The aim is to find the pressure that brings the lattice parameter c of WSeS (R3m) to 17.10 Å, to within 0.02 Å. Calculations use GFN1-xTB in tblite. The available settings are 0, 1, 2 and 3 GPa, and runs are limited to these.

First, at 0 GPa: 17.52 Å.

So far the result is too high. Given that pressure usually shortens the lattice parameters, 2 GPa is the natural next step, and it gives 17.21 Å.

Drawing a straight line through the last two points puts the target near 2.7 GPa. We run the closest available setting, 3 GPa, and get 17.10 Å.

Since this falls within the tolerance, no further run is needed.

For reference, all runs appear in the following table in order of execution.

<table>
<tr><th>pressure (GPa)</th><th>c (Å)</th></tr>
<tr><td>0</td><td>17.52</td></tr>
<tr><td>2</td><td>17.21</td></tr>
<tr><td>3</td><td>17.10</td></tr>
</table>